Calculations with SevenNet-l3i5 in SevenNet 0.13.0 are used to find, among 8 crystals that contain strontium, one whose shear modulus equals 15 GPa within 2 GPa. One candidate is calculated at a time.

Earlier calculations give the following values of formation energy for the candidates.

```
candidate             formation energy (eV/atom)
Sr3Si2Sb4 (C2/c)                          -0.591
SrCaZr2O6 (Pmm2)                          -3.165
SrMg2Bi2 (P-3m1)                          -0.559
Ba2SrO3 (P-3m1)                           -2.560
BaSrCdP2 (Cmc2_1)                         -0.928
BaSr5GaBiO2 (P4/mmm)                      -1.419
Sr2ZrPbO6 (P4/mmm)                        -2.404
Sr2NbPO6 (P4/mmm)                         -2.327
```

Among crystals that contain strontium, a higher formation energy has mostly gone with a lower shear modulus in earlier results, and the search uses this as a guide. The first candidate is Sr2ZrPbO6, with a shear modulus of 68 GPa. The value is above the target. Next comes a crystal with a higher formation energy: SrMg2Bi2, at -0.559 eV/atom. Its result is 12 GPa. On a straight line through the last two points, the target corresponds to a formation energy of approximately -0.658 eV/atom. The nearest remaining crystal, Sr3Si2Sb4 (-0.591 eV/atom), gives 14 GPa. The search therefore ends with this crystal, having required three runs in total.